At what biaxial strain in the (110) plane does InCuTe2 (I-42d) reach a mean nearest-neighbour distance of 2.6504 Å, to within 0.0009 Å? To find out, we run PET-MAD-S 1.6 calculations in UPET at several settings. Only the following settings are available for runs: 0, +0.75, +1.5 and +2.25 %.

We start at +2.25 % and get 2.6631 Å. The result so far is too high. Since stretching a crystal usually moves its atoms apart, the next run moves to +1.5 %, which gives 2.6567 Å.

Drawing a straight line through the last two points puts the target near +0.76 %. We run at +0.75 %, the closest setting we can use, and get 2.6506 Å. This is within the tolerance of the target, so the search stops here.

The runs described above are collected below in the order they were made.

```json
[
  {"strain (%)": 2.25, "mean nearest-neighbour distance (Å)": 2.6631},
  {"strain (%)": 1.5, "mean nearest-neighbour distance (Å)": 2.6567},
  {"strain (%)": 0.75, "mean nearest-neighbour distance (Å)": 2.6506}
]
```